Calculations with PET-OMat-S in UPET 0.3.1 were used to locate the biaxial strain in the (100) plane at which the mean nearest-neighbour distance of Zr5CN4 (C2/m) came to 2.2941 Å, within 0.0007 Å. Only the settings -0.8, 0, +0.8 and +1.6 % were available for the calculations.

We started at 0 % and obtained 2.2898 Å. Because stretching a crystal usually moves its atoms apart and the last result was too low, the search proceeded to +0.8 %. This run gave 2.2941 Å. The target of 2.2941 Å was thus met within the tolerance, and no further runs were made.